Question: at which pressure does the lattice parameter c of HfTe2 (CdI2 type) reach 6.4283 Å, within 0.0100 Å? Calculations with PBE+D3(BJ) in VASP are used to answer it. The available settings are restricted to 0, 2, 4, 6 and 8 GPa.

The first run, at 0 GPa, gives 6.5531 Å. 2 GPa is chosen next because the value so far is too high and pressure usually shortens the lattice parameters. It gives 6.4238 Å. This meets the target of 6.4283 Å within the tolerance, and the search is complete after two runs. Interpolation between the runs places an exact value of 6.4283 Å at about 1.93 GPa.